Which isotropic strain gives CsPbCl3 (cubic perovskite) a pressure of 3.4 GPa, to within 0.1 GPa? This is determined by calculations with LDA in the unnamed code. Runs are possible at -3, -2.4, -1.8, -1.2 and −0.6 % only.

A first calculation at −1.8 % yields 1.8 GPa. Because compressing the lattice raises the pressure, a value that is too low calls for a move toward −3 %. That run gives 3.4 GPa. This matches the target within tolerance. Two runs in total.